### Finding the biaxial strain in the (001) plane at which EuTe (rock salt) reaches a target mean nearest-neighbour distance

I search for the biaxial strain in the (001) plane that brings the mean nearest-neighbour distance of EuTe (rock salt) to 3.18 Å ± 0.01 Å, calculating with PET-OMat-S in UPET 0.3.1. Available settings: -3, -2, -1 and 0 %. Calculations at other settings are not possible.

At −2 %, the result is 3.21 Å.

So far the result is too high. Because stretching a crystal usually moves its atoms apart, the next run used −3 %. It gives 3.18 Å. This result lies within the tolerance of the target, and I stop after two runs.